A scan over the pressure to reach a wanted density for SiGe2C (P-6m2)

Our aim is a density of 3.80 g/cm³ for SiGe2C (P-6m2), within 0.02 g/cm³. The setting to vary is the pressure, and each run is a rev-vdW-DF2 calculation in VASP. Runs can be done at 0, 0.5, 1 and 1.5 GPa, but not at any setting in between or beyond.

At 0 GPa, the first result is 3.56 g/cm³.
The value we have is too low, and we know that pressure raises the density. That points us to 0.5 GPa. This run gives 3.67 g/cm³.
A straight line through the last two runs reaches the target at about 1.09 GPa. The nearest available setting is 1 GPa, which gives 3.75 g/cm³.
From a straight line through the two latest results, the target should be reached at about 1.31 GPa. Running at 1.5 GPa, the nearest option, gives 3.83 g/cm³.
Between 1 GPa and 1.5 GPa, two neighbouring settings, the result crosses the target of 3.80 g/cm³, yet neither result is close enough to count. The best we can offer is 1.5 GPa, which gives 3.83 g/cm³. Linear interpolation places the target near 1.31 GPa.